### A target volume per atom for Si5Ge2C3 (I-4m2): search over the strain along [110] under uniaxial stress

The task is set for Si5Ge2C3 (I-4m2). At which strain along [110] under uniaxial stress does its volume per atom come to 14.226 Å³, within 0.007 Å³? Calculations with PBE in VASP 6.6.1 are used to answer this. Calculations can be carried out at 0, +0.75, +1.5 and +2.25 %, and at no other settings.

First, +0.75 % is tried. It gives 14.174 Å³. The present value is too low. The side to search is set by a known relation: stretching a crystal usually gives it more volume. Accordingly +2.25 % is used. It yields 14.275 Å³. From a linear estimate, the target is expected near +1.52 %. So +1.5 % is used, as the closest setting. The result is 14.223 Å³. The result is close enough to 14.226 Å³, and the search is complete.